**How the pressure sets the maximum zone-centre phonon frequency without LO shift of ScP (rock salt)**

Using PBE in VASP, we will search for the pressure at which the maximum zone-centre phonon frequency without LO shift of ScP (rock salt) comes to 327.6 cm⁻¹, allowing a deviation of 4.0 cm⁻¹. For this question, the allowed settings are 0, 4, 8, 12 and 16 GPa. A run at any other setting is not possible.

Starting at 0 GPa, the result is 301.6 cm⁻¹. The first run already used a setting at the end of the range, and its value came out too low. That leaves only the settings on one side of it, so the next run uses 4 GPa. It gives 326.2 cm⁻¹. Since this lies within the tolerance, no further runs are needed.